## Search among films that contain caesium for a given ionisation energy

Of 10 films that contain caesium, one with an ionisation energy of 6.9 eV, within 0.1 eV, is sought. Each candidate is calculated in turn with PBE in VASP 6.6.1. Structural relaxation was done separately, with PBEsol. Earlier calculations give the following values of band gap for the candidates.

```
candidate        crystal structure    film  band gap (eV)
Cs2HfCl6(111)                Fm-3m  11.9 Å          4.291
CsBSe3(001)                 P2_1/c  11.8 Å          1.568
CsBr(110)                CsCl type   6.0 Å          3.974
CsI(001)                 rock salt  11.4 Å          3.975
Cs2BrCl(11-20)                R-3m   7.5 Å          3.730
CsRbO2(100)                   Imm2   4.2 Å          0.959
CsCl(110)                rock salt  12.2 Å          4.245
Cs2TiCl6(111)                Fm-3m  17.6 Å          2.314
Cs2NaBr3(11-20)              P-3m1   9.5 Å          3.883
Cs3I2Br(100)                  Cmmm  15.7 Å          3.399
```

The choice is guided by earlier results for films that contain caesium, in which those with a larger band gap mostly also have a higher ionisation energy. First, CsRbO2(100). Result: 1.9 eV. The result falls short of the target. Next: Cs2HfCl6(111), whose band gap is larger (4.291 eV). Result: 6.8 eV. This crystal is the one sought, and the search ends.